At which biaxial strain in the (10-10) plane does the band gap of NaZr2BiO6 (R3) reach 3.617 eV, within 0.020 eV? This question is answered by calculations with r2SCAN in the unnamed plane-wave code. Only the settings -2, -1, 0, +1 and +2 % can be used in the calculations.

The run at 0 % serves as a starting point and gives 3.707 eV. Too high so far. To find out which way the value moves, we try -1 % and obtain 3.614 eV. Since this is within the tolerance, the search is complete. By interpolation, the setting giving exactly 3.617 eV is about -0.97 %.